At what strain along [0001] under uniaxial stress does the Fermi velocity of TiWN (P3m1) reach 5.352 ×10⁵ m/s, within 0.020 ×10⁵ m/s? Calculations with revPBE in FLEUR MaX-R8.1 answer this question. Before these calculations, the structures were relaxed with PBE. Only the settings -3, -1.5, 0, +1.5 and +3 % can be computed.

The search starts at +1.5 %, where the value is 5.122 ×10⁵ m/s. With the value below the target, a probe at 0 % follows. It returns 5.211 ×10⁵ m/s. A straight line through the last two runs reaches the target at about -2.4 %. The nearest available setting is -3 %, and it gives 5.344 ×10⁵ m/s. With this result the target is met within the tolerance. In total the search took three runs.

The table below lists all runs described above in the order in which they were made.

| strain (%) | mean Fermi velocity (×10⁵ m/s) |
|---|---|
| 1.5 | 5.122 |
| 0 | 5.211 |
| -3 | 5.344 |